We determine, with PBE calculations in VASP 6.6.1, the pressure that brings the density of Cd3Br4F2 (I4/mmm) to 4.192 g/cm³ within 0.040 g/cm³. The available settings are limited to 0, 1.5, 3 and 4.5 GPa.

At 1.5 GPa, the first run yields 4.275 g/cm³. Given that pressure raises the density and that the present value is too high, the next run uses 0 GPa. Its result is 4.061 g/cm³. None of the available settings gives a result within the tolerance. The target 4.192 g/cm³ lies between the results of the neighbours 0 GPa and 1.5 GPa. The closer one is 1.5 GPa, at 4.275 g/cm³. A linear estimate places the target at about 0.9 GPa.